This section searches for the share of N replaced by S that gives TiN (rock salt) a lattice parameter a of 4.383 Å, with a tolerance of 0.030 Å. All runs use GFN1-xTB, as implemented in tblite 0.8.0. The available settings are limited to 0, 6.25, 12.5 and 25 %.

The first run, at 6.25 %, gives 4.247 Å. This falls short of the target. A second run at 12.5 % is needed to find the direction, and it gives 4.302 Å. A straight line through the last two runs reaches the target at about 21.7 %. The nearest available setting is 25 %, which gives 4.438 Å. None of the available settings gives a result within the tolerance. The target 4.383 Å lies between the results of the neighbours 12.5 % and 25 %. The closer one is 25 %, at 4.438 Å. A linear estimate places the target at about 19.9 %.